**Finding the biaxial strain in the (010) plane that gives CaSO4 (Cmcm) a chosen band gap**

The question is which biaxial strain in the (010) plane brings the band gap of CaSO4 (Cmcm) to 6.428 eV within 0.020 eV. It is answered by runs with AM05 in Quantum ESPRESSO. Before these calculations, all crystal structures had been relaxed with PBEsol. Runs are possible only at -4.5, -3, -1.5 and 0 %.

At −4.5 %, the first calculation gives 6.517 eV.

At the extreme setting of the first run, the value is too high. This leaves settings on one side only. The search moves to −3 %. It gives 6.416 eV.

This is within the tolerance. The search ends.

Interpolation between the runs puts exactly 6.428 eV at about −3.18 %.